The question addressed is at which pressure the lattice parameter c of BaMnSbF (P4/nmm) reaches 9.560 Å, within 0.040 Å. This is answered by r2SCAN calculations in VASP. Runs are possible at 0, 2, 4 and 8 GPa and at no other settings.

A first run was made at 2 GPa, giving 9.636 Å. The value obtained so far is too high. Since pressure usually shortens the lattice parameters, the next run is made with 4 GPa, which gives 9.455 Å. The target of 9.560 Å lies between the results for 2 GPa and 4 GPa, which are neighbouring settings, but neither result is within the tolerance. The closest result, 9.636 Å, is obtained with 2 GPa. A straight line between the two results reaches the target at about 2.8 GPa.